## A screen of crystals of space group Fm-3m for a chosen density of states near the Fermi level

The target is a density of states near the Fermi level of 0.26 states/eV per atom, within 0.02 states/eV per atom, and the candidates are 8 crystals of space group Fm-3m. Calculations with revPBE in Quantum ESPRESSO 7.5 are run for one candidate after another. The calculations start from structures that were relaxed earlier with PBEsol. For all candidates, the mean atomic mass is available before the search begins. The values are as follows.

| candidate | mean atomic mass (u) |
|---|---|
| Ba2CaOsO6 | 60.1 |
| InW3 | 166.6 |
| InSn3 | 117.7 |
| Cs2MnTlH6 | 53.1 |
| Ba2NiWSe6 | 99.1 |
| Cs2MnTlF6 | 63.9 |
| Cs2MnTlCl6 | 73.8 |
| Ba2NiWS6 | 71.0 |

The choice of candidates is guided by earlier results for crystals of space group Fm-3m: there, a higher mean atomic mass mostly comes with a higher density of states near the Fermi level.

1. For the first candidate, Ba2NiWS6, the calculation gives 0.36 states/eV per atom.
2. Since the value is too high, a candidate with a lower mean atomic mass is chosen next. This is Cs2MnTlH6, whose mean atomic mass is 53.1 u, and its result is 0.25 states/eV per atom.

The search is complete after two runs, because this crystal matches the target within the tolerance.